At which share of Zn replaced by Mg does the volume per atom of Zn (hcp) come to 21.03 Å³, within 0.40 Å³? This was determined from PET-OMat-S calculations in UPET. Only the settings 0, 33.3, 83.3 and 100 % are accessible in the present set of runs.

Starting from 100 %, we obtain 22.67 Å³.
83.3 % was tried next, because the first run, made at the end of the range of settings, gave a value that was too high and left candidates on one side only. It gave 21.02 Å³.
The result agrees with the target of 21.03 Å³ within the tolerance, so the search stopped here.